# Searching films with (11-20) faces for a target surface energy

The target is a surface energy of 2.00 J/m², within 0.04 J/m². The candidates are 11 films with (11-20) faces. Each is calculated in turn with EAM in LAMMPS. Each candidate's mean nearest-neighbour distance was calculated before. The values are listed here.

```
candidate         crystal structure   film  mean nearest-neighbour distance (Å)
Co2Ni3Cu2(11-20)                R3m  5.0 Å                                2.466
AlCoCu(11-20)                  P3m1  6.7 Å                                2.521
Cu3Au(11-20)                   R-3m  5.4 Å                                2.504
TiAlCu(11-20)                  P3m1  6.9 Å                                2.657
Re(11-20)                       hcp  4.1 Å                                2.642
Al3Cu(11-20)                   R-3m  4.3 Å                                2.581
FeMo2(11-20)              CdI2 type  4.3 Å                                2.551
Ag(11-20)                      R-3m  7.1 Å                                2.807
TiAl4(11-20)                   R-3m  5.9 Å                                2.691
AuPt(11-20)                 WC type  7.0 Å                                2.662
NiPd(11-20)                 WC type  8.0 Å                                2.536
```

Among films with (11-20) faces, a larger mean nearest-neighbour distance mostly goes with a lower surface energy. Earlier results show this. We use it to pick the next candidate.

AlCoCu(11-20) is calculated first. Its surface energy is 1.61 J/m².

The value falls short of the target. We pick a smaller mean nearest-neighbour distance. Co2Ni3Cu2(11-20) has 2.466 Å and yields 2.01 J/m².

That is the crystal we wanted. The search took two runs.